Tuning of KLaZr2O6 (I-42m) toward a target band gap by means of the biaxial strain in the (001) plane

Runs at different values of the biaxial strain in the (001) plane were performed with PBEsol in Quantum ESPRESSO 7.5 in order to bring the band gap of KLaZr2O6 (I-42m) to 3.899 eV, within 0.010 eV. Only the settings -3.6, -2.4, -1.2 and 0 % could be sampled in the runs.

The initial run is performed at 0 % and gives 3.731 eV.

A value that was too low was obtained at the extreme setting used first, so that only one side of the range was left to be searched. The calculation with -1.2 % gave 3.840 eV.

The last two runs define a straight line that meets the target near -1.8 %. The closest setting that can be used is -2.4 %, which gives 3.892 eV.

This result meets the target within the tolerance. The search was accordingly concluded, three runs having been made in all.